Reaching a target mean nearest-neighbour distance in RuO2 (rutile) by adjusting the biaxial strain in the (001) plane

Using PBEsol in SIESTA 5.4.2, we look for the biaxial strain in the (001) plane that brings the mean nearest-neighbour distance of RuO2 (rutile) to 1.953 Å, with a tolerance of 0.003 Å. The available settings are limited to -2.4, -1.2, 0, +1.2 and +2.4 %.

Starting at 0 %, the result is 1.936 Å. Our current value is too low, and stretching a crystal usually moves its atoms apart. The search therefore moves to +1.2 %, which gives 1.952 Å. This lies within the tolerance around the target of 1.953 Å, and the search stops after two runs.